Dependence of the density of BN (wurtzite) on share of N replaced by P

At which share of N replaced by P does the density of BN (wurtzite) equal 2.92 g/cm³, within 0.03 g/cm³? The question is answered by GFN1-xTB calculations in tblite. The admissible settings for a run are limited to 0, 16.7, 66.7, 83.3 and 100 %.

The first run, at 83.3 %, gives 3.00 g/cm³. This value is too high, and a single run does not show which way to go. A second run is therefore made at 66.7 %, giving 3.11 g/cm³.

Drawing a straight line through the two latest results gives about 95 % for the target. The run is made at 100 %, the nearest available setting, and yields 2.90 g/cm³. This result lies within the tolerance, and the search ended.